To find out which biaxial strain in the (10-10) plane gives Si3N4 (P6_3/m) an in-plane stress of 9.37 GPa, within 0.90 GPa, we carry out a series of PET-OMat-S+D3(BJ) calculations in UPET 0.3.1. Calculations are available only at the following settings: -2, -1, +1 and +2 %.

A first calculation at +1 % yields 4.58 GPa.

With the result too low, we can rely on a simple physical fact: more stretching needs more tensile stress. The setting that this suggests next is +2 %, and it gives 8.86 GPa. This is close enough to 9.37 GPa to end the search, which took two runs in total.